# Finding the pressure that gives HfTiPb2O6 (P4/mmm) the wanted density

Our goal here: a density of 9.52 g/cm³ for HfTiPb2O6 (P4/mmm), within 0.02 g/cm³, by choosing the right pressure. All runs are done with WC in SIESTA 5.4.2. The available settings are 0, 2, 4 and 8 GPa. Nothing in between can be computed.

Our starting point is 0 GPa, with a result of 9.32 g/cm³.

It helps to remember that pressure raises the density. Our value is too low, so 4 GPa is the next setting on the right side, and it gives 9.52 g/cm³. The result lies within the tolerance, which completes the search.